This search looks for a crystal among 12 crystals that contain rhodium whose volume per atom comes to 6.816 Å³, to within 0.300 Å³. Each is calculated in turn with PBE in VASP. Candidates with their known mean atomic mass:

| candidate | structure | mean atomic mass (u) |
|---|---|---|
| Pt2RhIrO8 | Immm | 67.77 |
| RhO2 | rutile | 44.97 |
| Al6CoRh5 | Cmmm | 61.28 |
| Sc2FeCoRh2 | C2/m | 68.42 |
| RhH3 | R-3c | 26.48 |
| Al3Co2Rh | P4/mmm | 50.29 |
| RhRu | C2/m | 101.99 |
| RhMo | R-3m | 99.43 |
| Li2ScTiRh4 | R-3m | 64.79 |
| LiPdRhBi | F-43m | 106.31 |
| CeRh2As2 | P4/nmm | 99.16 |
| Fe2Hg5Rh2 | Fmmm | 146.72 |

Earlier results on crystals that contain rhodium show a trend: where mean atomic mass is higher, volume per atom is mostly larger. Candidates are chosen with this in mind. Starting point RhO2, result 10.627 Å³. The result is above target, so RhH3, with a lower mean atomic mass of 26.48 u, is next. It gives 6.832 Å³. Match found after two runs: this is the crystal that was sought.